Target: a volume per atom of 18.582 Å³ (tolerance 0.005 Å³) for LiAgCl2 (R-3m), adjusted through the strain along [0001] under uniaxial stress. Method: MACE-MPA-0+D3(BJ), MACE 0.3.16. The computed settings are restricted to -1, -0.5, 0, +0.5 and +1 %.

The search starts at −1 %, with a result of 18.532 Å³. The result is too low. The side of the next step is fixed by the fact that stretching a crystal usually gives it more volume, and the run at −0.5 % gave 18.558 Å³. A linear estimate based on the last two runs gives about −0.04 %. Of the available settings, 0 % is closest. It yields 18.580 Å³. This meets the target within the tolerance, so the search terminates.